We sought the biaxial strain in the (001) plane at which the mean nearest-neighbour distance of CsFeS2 (Immm) reaches 2.5490 Å, within 0.0010 Å, using PBE calculations in Quantum ESPRESSO. Runs are available at -3, -1.5, 0, +1.5 and +3 % and at no other settings.

A calculation at 0 % gives a value of 2.5457 Å. The current value is too low. As stretching a crystal usually moves its atoms apart, the appropriate next setting is +1.5 %, and this yields 2.5484 Å. This lies within the tolerance, and the search ends here.